Among 13 crystals of space group Pm-3m, the aim is to find one whose volume per atom equals 7.162 Å³ to within 0.800 Å³. Candidates are calculated one after another with MACE-MPA-0 in MACE. The candidates and their known mean atomic mass are listed in the table below.

| candidate | mean atomic mass (u) |
|---|---|
| LaB6 | 29 |
| MgSn3Se4 | 87 |
| Li3BrO | 23 |
| Fe4P | 51 |
| Dy3AlN | 106 |
| Na4ClF3 | 23 |
| GaAl3N4 | 26 |
| LaGa6 | 80 |
| Ca3SiO | 33 |
| VCo3N | 48 |
| Te | 128 |
| ZrHf3O8 | 63 |
| B4PN3 | 15 |

Earlier results for crystals of space group Pm-3m show that those with a higher mean atomic mass mostly have a larger volume per atom. This guides the choice of candidates.

First, MgSn3Se4 is calculated, giving a volume per atom of 26.210 Å³. The result lies above the target. The search therefore moves to B4PN3, whose mean atomic mass is lower at 15 u, and obtains 7.294 Å³. This is the crystal that was looked for, and the search ends.